The question addressed here is at which shear strain between [001] and [110] the band gap of SrTiO3 (cubic perovskite) comes to 1.774 eV within 0.006 eV. Calculations with PBEsol in VASP 6.6.1 provide the answer. Runs can be carried out at 0, +1.5, +3 and +4.5 %, and at no other setting.

Starting at 0 %, the calculation returns 1.813 eV. The value from the first run, made at the end of the available range, is too high. The search accordingly moves to the settings that remain on one side, beginning with +3 %, which gives 1.734 eV. By a linear estimate through the last two points, the target lies at about +1.5 %. The next run therefore uses +1.5 % and gives 1.775 eV. This is within the tolerance, and the search ends after three runs.

The table below collects the runs described above in chronological order.

```
strain (%)  band gap (eV)
0                   1.813
3                   1.734
1.5                 1.775
```